**Looking for the strain along [001] under uniaxial stress that gives SiC (zinc blende) the wanted volume per atom**

Task: tune the strain along [001] under uniaxial stress until SiC (zinc blende) has a volume per atom of 10.24 Å³, within 0.01 Å³. All runs are PBEsol in VASP. The available settings are limited to -2.4, -1.2, 0, +1.2 and +2.4 %, and the answer must be sought among these.

Run 1 at 0 % gives 10.35 Å³. With the value too high and knowing that stretching a crystal usually gives it more volume, we step over to -1.2 %. That run gives 10.30 Å³. The linear estimate says about -2.6 %. We ran the nearest available setting, -2.4 %, and got 10.24 Å³. That is within the tolerance, so the search stops here after three runs.

Below is the full list of runs described above, kept in run order.

| strain (%) | volume per atom (Å³) |
|---|---|
| 0 | 10.35 |
| -1.2 | 10.30 |
| -2.4 | 10.24 |